Task: among 9 crystals with the wurtzite structure, find one with a bulk modulus of 165.25 GPa to within 6.00 GPa. Candidates are calculated one after another with LDA in CP2K. The table below gives the formation energy of each candidate, taken from earlier calculations.

```
candidate  formation energy (eV/atom)
CuO                             −0.60
AlN                             −1.79
GaN                             −0.81
GaP                             −0.42
InN                             −0.21
GaSb                            −0.14
SiSn                             0.15
GaAs                            −0.32
InSb                            −0.10
```

The choice is guided by earlier results for crystals with the wurtzite structure, where a higher formation energy mostly came with a lower bulk modulus.

Run 1 is GaN, and the bulk modulus comes out as 198.76 GPa. The last result is above the target, so the search moves to a higher formation energy. GaP, with −0.42 eV/atom, gives 89.68 GPa. Drawing a straight line through the two latest points suggests a formation energy near −0.69 eV/atom. So next is CuO (−0.60 eV/atom): 163.28 GPa. This one fits 165.25 GPa within the tolerance, so the search ends here after three runs.